At which pressure does the volume per atom of GeSnS2 (Pmn2_1) come to 21.76 Å³, within 0.20 Å³? This is answered by rVV10 calculations carried out in the unnamed code. Only 0, 2, 4 and 8 GPa are supported as settings for new runs.

At 0 GPa, a value of 24.05 Å³ is obtained.
It is known that pressure lowers the volume per atom. With the current value too high, 4 GPa was therefore chosen next, and 21.84 Å³ was obtained.
With this, 21.76 Å³ is matched within the tolerance after two runs, and the search is closed.